Which of these 10 crystals that contain oxygen comes to a band gap of 1.43 eV within 0.20 eV? Candidates are taken one at a time, with TPSS calculations in VASP 6.6.1. Before these calculations, all structures were relaxed with r2SCAN. For guidance, the known mean atomic mass of each candidate:

```
candidate,structure,mean atomic mass (u)
HgSO4,Pmn2_1,49.44
Ni2PbO3,Cmmm,62.10
HfVO4,P4/mmm,48.90
Ru3WO8,Pmmm,51.25
HfSiGePbO8,P-1,51.20
GeSnO4,Cmmm,42.56
ZrO2,C2/m,41.07
ZrAl2PbO6,R32,44.84
SrCaZrSnO6,F-43m,43.36
Mg2Zn2SiSnO8,C2/m,32.44
```

The choice is steered by earlier results for crystals that contain oxygen, in which mean atomic mass and band gap mostly move in opposite directions, a higher mean atomic mass going with a smaller band gap.

The first candidate is HgSO4, and its band gap comes out as 1.64 eV. Since that is too high, HfSiGePbO8 is run next for its higher mean atomic mass (51.20 u). It gives 1.39 eV. This crystal meets the target of 1.43 eV, so no further candidates need checking.